A search among crystals that contain tin for a chosen band gap

This section describes a search among 10 crystals that contain tin for a band gap of 2.662 eV, allowing 0.200 eV. Candidates are calculated one at a time with r2SCAN in VASP. The crystal structures used here had been relaxed beforehand with PBEsol.

Before the search begins, the mean atomic mass is known for all candidates. The values are listed below.

| candidate | structure | mean atomic mass (u) |
|---|---|---|
| Si2GeSnO8 | P321 | 31.29 |
| KSnS2 | R-3m | 55.48 |
| Ti3SnO8 | P3m1 | 32.53 |
| Ca2HfSnO6 | I4/m | 47.34 |
| SiGe2SnO8 | C2/m | 35.00 |
| LiMgPdSn | F-43m | 64.09 |
| CuAuSn8 | C222 | 121.02 |
| CaCdSn | P-62m | 90.40 |
| TaSiSn | P3_212 | 109.25 |
| Mg2HfSnO6 | P4/mmm | 44.18 |

We know from earlier results that, within crystals that contain tin, a higher mean atomic mass usually comes with a smaller band gap, and we let this guide the choice.

Starting with TaSiSn, we obtain a band gap of 0.000 eV. The result lies below the target, and we therefore turn to a crystal with a lower mean atomic mass: LiMgPdSn, whose mean atomic mass is 64.09 u. It gives 0.000 eV. Since the value is too low, we choose Si2GeSnO8, which has a lower mean atomic mass of 31.29 u. The calculation yields 3.534 eV. A linear estimate based on the last two points places the target at a mean atomic mass of roughly 39.38 u. We therefore calculate SiGe2SnO8, whose mean atomic mass of 35.00 u is closest, and obtain 2.581 eV. With this value inside the tolerance, the search is complete after four runs, and this crystal is the one sought.